This section searches 11 crystals that contain palladium for one whose density is 6.116 g/cm³, within 0.200 g/cm³. Each candidate is calculated separately with PET-MAD-S 1.6 in UPET. Known values of the mean atomic mass for all candidates are given in the table.

```
candidate            mean atomic mass (u)
PdSn (P6/mmm)                      112.56
Sr2PdO3 (Immm)                      54.94
K2PdAs2 (Cmcm)                      66.89
Pd2Si (Pnnm)                        80.31
Pd5Pt3Si7Ge (Pm)                    86.66
Ti3Pd (Pm-3n)                       62.51
PdPtSi (Amm2)                      109.86
Ti4PdPt3Ge4 (P-43m)                 97.80
ScPd3 (Cu3Au type)                  91.05
ZrPdF6 (R-3)                        38.95
K4PdPt (R-3m)                       76.32
```

In selecting candidates, use was made of the observation that crystals that contain palladium with a higher mean atomic mass mostly have a higher density, according to earlier results.

The search begins with ScPd3, which gives 9.637 g/cm³.

This result is too high, so a crystal with a lower mean atomic mass is taken next: Ti3Pd, with 62.51 u. It gives 6.458 g/cm³.

A linear estimate based on the two most recent results suggests a mean atomic mass near 59.44 u. Calculated next is Sr2PdO3, the nearest remaining at 54.94 u, giving 6.048 g/cm³.

This crystal is therefore the one sought.